From 10 crystals of space group R3, a crystal with a lattice parameter a of 6.564 Å, within 0.050 Å, was sought. Each candidate was calculated individually with PBE+D3(BJ) in CP2K.

The mean atomic mass was already known for every candidate and is listed below.

```
candidate      mean atomic mass (u)
Li3SI                         35.96
Ag3SI                         96.51
AlGaIn2Se6                    80.02
Sn3SeS5                       66.16
MgZnSn2O6                     42.31
AlGa2InS6                     47.36
AlGa2InSe6                    75.51
MgZnCd2Sn4O12                 49.07
AlGaIn2O6                     42.23
AlGaIn2S6                     51.87
```

For crystals of space group R3, previous results indicated that a higher mean atomic mass was mostly accompanied by a larger lattice parameter a. This trend was used to choose the next candidate.

1. The initial candidate, AlGaIn2Se6, gave a lattice parameter a of 6.696 Å.
2. The value was above the target. A crystal with a lower mean atomic mass, AlGa2InSe6 at 75.51 u, was calculated next and yielded 6.606 Å.

This crystal met the requirement, and the search ended after two runs.